Target: Debye temperature equal to 284 K within 10 K, among 8 crystals of the Cu3Au type. Method PBE, code VASP 6.6.1, one candidate per run.

Each candidate already has a calculated mean nearest-neighbour distance from earlier work. These are the values:

```
candidate  mean nearest-neighbour distance (Å)
ZrZn3                                    2.880
ScGa3                                    2.916
MnCu3                                    2.620
YPb3                                     3.464
ScAl3                                    2.903
Ni3Ge                                    2.531
Ni3Sb                                    2.642
ScIn3                                    3.210
```

The choice is guided by earlier results for crystals of the Cu3Au type, where a larger mean nearest-neighbour distance mostly came with a lower Debye temperature.

Starting with YPb3, the Debye temperature comes out as 108 K. Too low, so next a crystal with a smaller mean nearest-neighbour distance: ScIn3 (3.210 Å), which gives 206 K. Fitting a line through the last two results gives a mean nearest-neighbour distance of roughly 3.008 Å. Of the remaining crystals, ScGa3 comes closest with 2.916 Å, and gives 312 K. Nothing found. Going by the data collected and the rule the search follows, the window for mean nearest-neighbour distance is 2.916 Å to 3.210 Å, and no remaining candidate sits inside it. The nearest value came from ScGa3: 312 K.